We search for the pressure that sets the mean nearest-neighbour distance of Ag (bcc) to 2.8298 Å within 0.0040 Å. Each run uses r2SCAN in VASP. Calculations are available only at 0, 2.5, 5, 7.5 and 10 GPa.

The first run, at 7.5 GPa, gives 2.7715 Å. The current result is too low. It is known that pressure usually brings the atoms closer together. This points to 5 GPa, which yields 2.7887 Å. A straight line through the last two runs reaches the target near −1.0 GPa. The nearest available setting is 0 GPa. It gives 2.8297 Å. It matches 2.8298 Å within the tolerance. The search ends after three runs.

A complete list of runs, in order of execution, follows.

```
pressure (GPa)  mean nearest-neighbour distance (Å)
7.5                                          2.7715
5                                            2.7887
0                                            2.8297
```